Question: at which biaxial strain in the (001) plane does the maximum zone-centre phonon frequency without LO shift of ZnPbP2 (I-42d) reach 333.1 cm⁻¹, within 0.8 cm⁻¹? We answer it with calculations using r2SCAN in the unnamed code. The available settings are 0, +1, +2 and +3 %. There are no runs at any other setting.

First run, at +1 %: 327.8 cm⁻¹.

0 % next, since the result is too low and a single run shows no direction. It gives 333.2 cm⁻¹. That meets the target of 333.1 cm⁻¹ within the tolerance, which ends the search.